We look for the pressure that gives CoSe (NiAs type) a maximum zone-centre phonon frequency without LO shift of 276 cm⁻¹, within 3 cm⁻¹. Each run is a PBEsol calculation in VASP. Runs were possible at a fixed set of settings only. These were 0, 2, 4 and 8 GPa.

At 0 GPa, the calculation gives 252 cm⁻¹.

With 2 GPa, the value is 259 cm⁻¹. This setting comes next because the first run, at one end of the range, gave a value that was too low. Only one side was left to try.

Fitting a straight line to the last two runs gives about 6.9 GPa. So the next run is at 8 GPa. It gives 281 cm⁻¹.

One result is above the target and the other below, at 2 GPa and 8 GPa. A run at 4 GPa, in between, gives 267 cm⁻¹.

So the search stops here. The results for 4 GPa and 8 GPa, which are neighbours, enclose 276 cm⁻¹. Still, neither is within the tolerance. The closer result belongs to 8 GPa: 281 cm⁻¹. A straight line between the two would meet the target at about 6.6 GPa.